This memo describes a search for the share of Sb replaced by As at which AlIn3Sb4 (Pmm2) has a lattice parameter c of 6.2252 Å, within 0.0300 Å. Each run is a calculation with PBE in VASP. Only the settings 0, 37.5, 50, 87.5 and 100 % can be used for the calculations.

Starting at 50 %, the calculation gives 6.3073 Å.

The result is too high. To see which way to move, a second run is made at 100 %, giving 6.0710 Å.

The results at 50 % and 100 % bracket the target. A run at 87.5 %, between them, gives 6.1350 Å.

Since 50 % and 87.5 % are adjacent settings and their results enclose 6.2252 Å without meeting the tolerance, no setting satisfies the search. The nearest result, 6.3073 Å, belongs to 50 %. Linear interpolation between the two results suggests about 68 % for 6.2252 Å.

All of the runs described above appear in the table below, listed in order of execution.

| share replaced (%) | c (Å) |
|---|---|
| 50 | 6.3073 |
| 100 | 6.0710 |
| 87.5 | 6.1350 |